**Finding the pressure that gives LaOs4Sb12 (Im-3) a target change in volume per atom**

For LaOs4Sb12 (Im-3), the pressure is varied until the change in volume per atom reaches -4.801 % within 0.200 %. Each run is an r2SCAN calculation in VASP. No values are stored for settings other than 2, 4, 6 and 8 GPa.

The search opens with a run at 8 GPa, which gives -6.018 %. With the first run at an extreme setting and a result below the target, there is no room to go further out. The search continues with 6 GPa and obtains -4.705 %. With the target of -4.801 % met within the tolerance, the search ends.